Using vdW-DF-C09 in SIESTA, the lattice parameter c is calculated candidate by candidate until one of the 9 crystals of space group Pmm2 that contain molybdenum comes within 0.0200 Å of 4.7741 Å. Already available for all candidates is the mean atomic mass, given in this table.

| candidate | mean atomic mass (u) |
|---|---|
| Nb3AlRhMo3 | 87 |
| WMo3S8 | 61 |
| ReMo3S8 | 61 |
| Nb3AlNiMo3 | 82 |
| PtRh2Mo | 124 |
| NbMo3S8 | 53 |
| Nb3MoS8 | 53 |
| Nb3AlCuMo3 | 82 |
| Nb3AlPtMo3 | 99 |

Within crystals of space group Pmm2 that contain molybdenum, earlier results point to a smaller lattice parameter c for those with a higher mean atomic mass, in most cases. This serves as a guide in the search.

First in line is WMo3S8, with a lattice parameter c of 5.4614 Å. The result exceeds the target. Moving to a higher mean atomic mass, the next candidate is Nb3AlPtMo3 (99 u), which gives 5.0305 Å. By a linear estimate from the last two results, the target corresponds to a mean atomic mass of about 122 u. Among those left, PtRh2Mo is nearest with 124 u. It gives 4.7860 Å. The search ends here, since this crystal meets the target of 4.7741 Å.